Finding the biaxial strain in the (0001) plane that gives Si3Ge3N8 (P-6) a chosen in-plane stress

We want to know at which biaxial strain in the (0001) plane the in-plane stress of Si3Ge3N8 (P-6) comes to 4.08 GPa, allowing a deviation of 0.90 GPa. Calculations with PBE in VASP give the answer. Calculations are available at -2, -1, +1 and +2 % and at no other settings.

The search begins with a run at +2 %, which gives 8.69 GPa. We know that more stretching needs more tensile stress. With the current value too high, this points to -1 % as the next setting, which gives -4.62 GPa. A linear estimate from the last two runs puts the target near +1.0 %. The nearest setting we can use is +1 %. It gives 4.46 GPa. This meets the tolerance, and the search finishes.

All runs described so far are summarised below, in the order in which they were performed.

```json
[
  {"strain (%)": 2, "in-plane stress (GPa)": 8.69},
  {"strain (%)": -1, "in-plane stress (GPa)": -4.62},
  {"strain (%)": 1, "in-plane stress (GPa)": 4.46}
]
```